For SrPtSb (P-6m2), the biaxial strain in the (0001) plane giving a maximum zone-centre phonon frequency without LO shift of 183.3 cm⁻¹, within 1.0 cm⁻¹, was sought. The runs used PBEsol in the unnamed code. Runs were available for -0.75, 0, +0.75 and +1.5 %, and only for these.

The first run, at 0 %, gave 191.6 cm⁻¹. Too high so far. The direction could not be told from one run, so a run at +1.5 % was added, which gave 175.2 cm⁻¹. Taking a straight line through the previous two runs, the target lay at about +0.76 %. +0.75 % was the nearest setting available and gave 183.3 cm⁻¹. This was within the tolerance, and the search ended after three runs.

All runs are collected in the table below, in the sequence in which they were performed.

| strain (%) | max. phonon at Γ, no LO shift (cm⁻¹) |
|---|---|
| 0 | 191.6 |
| 1.5 | 175.2 |
| 0.75 | 183.3 |